Finding a target ionisation energy among films that contain tellurium

I am searching 11 films that contain tellurium for an ionisation energy of 5.063 eV, within 0.040 eV, calculating one candidate at a time with PBE in VASP. Here is the mean nearest-neighbour distance of each candidate, as known from earlier work:

\begin{tabular}{lrrr}
\hline
candidate & crystal structure & film & mean nearest-neighbour distance (Å) \\
\hline
SrPbTe2(11-20) & R-3m & 4.7 Å & 3.072 \\
ZnTe(11-20) & wurtzite & 6.5 Å & 2.619 \\
Mg2TeS(010) & Cm & 4.3 Å & 2.474 \\
Zn2Cd3TeSe4(010) & Cm & 4.3 Å & 2.512 \\
Cd3Te2Se(11-20) & P3m1 & 4.6 Å & 2.702 \\
ZnBeTeS(11-20) & R3m & 3.9 Å & 2.197 \\
Zn3Cd2TeS4(11-20) & R3m & 4.1 Å & 2.349 \\
AgInTe2(100) & P-42\_1m & 7.3 Å & 2.759 \\
HgTe(10-10) & P3\_121 & 5.5 Å & 2.895 \\
In2Sb2Te5Se(010) & Cm & 6.4 Å & 2.754 \\
Zn2TeSe(11-20) & P3m1 & 6.3 Å & 2.481 \\
\hline
\end{tabular}

Among films that contain tellurium, a larger mean nearest-neighbour distance has mostly gone with a lower ionisation energy in earlier results, so I let that guide the choice. Candidate 1 is ZnTe(11-20). Result: 5.486 eV. The result is above the target, so I picked AgInTe2(100), with a larger mean nearest-neighbour distance of 2.759 Å. Result: 5.076 eV. AgInTe2(100) meets the target with 5.076 eV, after two runs.